# TaVC2 (P4/mmm): adjusting thickness of a film with (110) faces to reach a set work function

This search aimed to find the thickness of a film with (110) faces that brings the work function of TaVC2 (P4/mmm) to 3.82 eV, within 0.02 eV. All runs used WC in GPAW 26.7.0. The structures used here had been relaxed beforehand with PBEsol. Runs were only possible at 4.3, 6.5, 8.6 and 10.8 Å.

The search began at 4.3 Å. The result was 3.65 eV.

After the first run at the end of the range gave too low a value, the only settings left were on one side of it. We ran 8.6 Å next. The result was 3.94 eV.

With the target between the runs at 4.3 Å and 8.6 Å, we chose 6.5 Å from the range between them. The result was 3.83 eV.

With that, the target was met and the search was closed.